## Tuning the density of CdSe (wurtzite) by share of Se replaced by S

The aim is to find the share of Se replaced by S that brings the density of CdSe (wurtzite) to 5.128 g/cm³, to within 0.040 g/cm³. Each run is a calculation with PBEsol+D3 in SIESTA 5.4.2. Calculations are available only at 0, 16.7, 50, 83.3 and 100 %.

The first run, at 100 %, gives 4.956 g/cm³. The search began at the end of the range of settings, where the result came out too low. This leaves settings on one side only. With 83.3 % the calculation gives 5.114 g/cm³. This meets the target of 5.128 g/cm³ within the tolerance, which ends the search.